Using PBEsol in Quantum ESPRESSO, I vary the biaxial strain in the (001) plane until the strain normal to the plane of GaP (zinc blende) is 0.7 % to within 0.1 %. I can only run the calculations at -1.6, -0.8, +0.8 and +1.6 %.

Starting at +0.8 %, I get -0.8 %.

So far the result is too low. I know that a crystal that is stretched in a plane usually gets thinner across it, so the next setting to try was -1.6 %. It gave 1.4 %.

The last two runs, joined by a straight line, point to about -0.84 %. The closest I can take is -0.8 %, which gives 0.7 %.

Good enough: the result is within tolerance, and I made three runs in total.

I list every run so far below, in the order in which it was made.

| strain (%) | normal strain (%) |
|---|---|
| 0.8 | -0.8 |
| -1.6 | 1.4 |
| -0.8 | 0.7 |